Which of 10 crystals that contain yttrium has a transverse speed of sound of 3.844 km/s, within 0.080 km/s? The transverse speed of sound is calculated with SevenNet-0 in SevenNet, one candidate at a time. Earlier calculations give the volume per atom of each candidate, listed below.

\begin{tabular}{lr}
\hline
candidate & volume per atom (Å³) \\
\hline
YbYAl2O6 (P-3m1) & 12.09 \\
YTaSi2O8 (I-4m2) & 11.35 \\
YFeNiPt3 (P-6m2) & 17.02 \\
YAl3 (Cu3Au type) & 19.38 \\
YScN2 (P4/nmm) & 13.27 \\
YInN2 (C2/m) & 13.99 \\
LuYO2F2 (R3m) & 12.96 \\
Y3ScGa2N6 (C2/m) & 12.70 \\
NaY3TeSeS3 (P-6) & 39.49 \\
YScInN3 (Imm2) & 13.16 \\
\hline
\end{tabular}

The choice is guided by earlier results for crystals that contain yttrium: in these, a larger volume per atom mostly accompanies a lower transverse speed of sound.

1. The first candidate is YbYAl2O6, whose transverse speed of sound comes out as 3.015 km/s.
2. The value lies below the target. The next candidate has a smaller volume per atom: YTaSi2O8, at 11.35 Å³, which gives 3.880 km/s.

With the target at 3.844 km/s, this result is close enough, and the search concludes with this crystal.